# Finding the strain along [100] under uniaxial stress that gives W2TeO9 (Cmmm) a chosen volume per atom

At which strain along [100] under uniaxial stress does the volume per atom of W2TeO9 (Cmmm) reach 15.26 Å³ within 0.02 Å³? Determined by calculations with PET-OMat-S in UPET. The available settings are limited to -3.6, -2.4, -1.2 and 0 %.

First run at 0 % gives 15.39 Å³.

It is known that stretching a crystal usually gives it more volume. With the value too high, this favours -1.2 %, which gives 15.25 Å³. The search is complete after two runs, as this result lies within tolerance.